# Mean nearest-neighbour distance among crystals of space group Pmmm

Here the candidates are 11 crystals of space group Pmmm, and the target is a mean nearest-neighbour distance of 2.764 Å within 0.020 Å. We compute it with r2SCAN+SOC in the unnamed code for one crystal at a time.

The following table gives the known mean atomic mass of each candidate.

| candidate | mean atomic mass (u) |
|---|---|
| HfTi3N4 | 47.26 |
| BaSrHfSnO6 | 61.81 |
| AgPtW3Mo3 | 142.79 |
| Ta3MoC4 | 85.86 |
| Nb3AgPtW3 | 141.65 |
| Al5Ru | 39.33 |
| Al5Cu | 33.08 |
| ZrTa3C4 | 85.26 |
| PtIrWMo | 166.77 |
| IrRuWMo | 143.27 |
| AlIrWMo | 124.75 |

Among crystals of space group Pmmm, a higher mean atomic mass has so far mostly gone with a larger mean nearest-neighbour distance. This guides the choice of the next candidate.

For ZrTa3C4, the first crystal we calculate, the mean nearest-neighbour distance is 2.237 Å.

The result is below target, so IrRuWMo, with a higher mean atomic mass of 143.27 u, is next. It gives 2.745 Å.

So this is the crystal we were looking for.